Aim of this series: the biaxial strain in the (11-20) plane giving NaMoO2 (R-3m) a density of 6.06 g/cm³ within 0.01 g/cm³, found from runs with PBEsol in VASP 6.6.1. Settings available for the runs: -0.75, 0, +0.75 and +1.5 %. Nothing in between could be run.

Run 1 was made at 0 % and gave 6.13 g/cm³. The value so far was too high. Since stretching a crystal usually lowers its density, the next run used +0.75 %, on the side this pointed to, and gave 6.06 g/cm³. That met the target within the tolerance. The search was closed after two runs.